Question: which pressure gives BaAlGeH (P3m1) a maximum zone-centre phonon frequency without LO shift of 1327 cm⁻¹, within 4 cm⁻¹? It is answered by runs with PET-MAD-S 1.6 in UPET 0.3.1. Only the following settings are available: 0, 2, 4 and 8 GPa.

A first calculation at 0 GPa yields 1305 cm⁻¹.

Result of the first run: too low, at an extreme setting. That leaves the settings on one side only. Next: 4 GPa, which gives 1349 cm⁻¹.

The straight line through the last two points meets the target near 2.0 GPa. Next, then, is 2 GPa, with 1329 cm⁻¹.

The search therefore ends here, after three runs, with a result close enough to 1327 cm⁻¹.